The task is to find the biaxial strain in the (0001) plane at which the in-plane stress of Zr4N3 (R3m) reaches 2.702 GPa, within 0.700 GPa. We answer this with PBEsol calculations in VASP. Runs can only be done at the following settings: -1.6, -0.8, +0.8 and +1.6 %.

Starting at -0.8 %, we obtain -3.426 GPa.

A value that is too low has to be corrected, and because more stretching needs more tensile stress, the correction means going to +0.8 %. That run gives 3.098 GPa.

That falls within the tolerance, so the search is finished.